Which of 11 crystals of three elements has a formation energy of -0.9481 eV/atom, within 0.0900 eV/atom? The candidates were calculated one at a time with LDA in SIESTA to answer this.

Known from earlier work, the mean nearest-neighbour distance of each candidate appears in the table below.

| candidate | structure | mean nearest-neighbour distance (Å) |
|---|---|---|
| TaAsBr | P-6m2 | 2.646 |
| Mg3Se2S | Imm2 | 2.484 |
| Ti3VSi4 | Pmmm | 2.542 |
| CrW3O12 | I4mm | 1.779 |
| Co2RuSi6 | Immm | 2.309 |
| TiMoSi4 | F222 | 2.491 |
| ZrHfO4 | I4_1/amd | 2.164 |
| CaMg14W | P-6m2 | 2.968 |
| AlInS3 | R-3c | 2.400 |
| In4SbN3 | Pmm2 | 2.250 |
| SiGeO4 | P6_3mc | 1.625 |

Among crystals of three elements, a larger mean nearest-neighbour distance has mostly gone along with a higher formation energy in earlier results, which served as a guide in this search.

The search begins with TiMoSi4, which gives a formation energy of -0.6315 eV/atom.

To bring the value down, the search moves to a smaller mean nearest-neighbour distance and takes AlInS3 (2.400 Å), which gives -0.9117 eV/atom.

This crystal meets the target within the tolerance and ends the search.